At which biaxial strain in the (110) plane does the density of MgO (rock salt) reach 3.34 g/cm³, within 0.01 g/cm³? We answer this with rigid-ion Morse calculations in LAMMPS. Our setup supports runs at 0, +1.2, +2.4 and +3.6 % only.

We start at 0 % and obtain 3.51 g/cm³. The value so far is too high. Since stretching a crystal usually lowers its density, the search moves to +2.4 %, which gives 3.40 g/cm³. A straight line through the two latest results meets the target near +3.7 %, so the next run uses +3.6 % and returns 3.34 g/cm³. The target of 3.34 g/cm³ is met within the tolerance, so no further run is needed.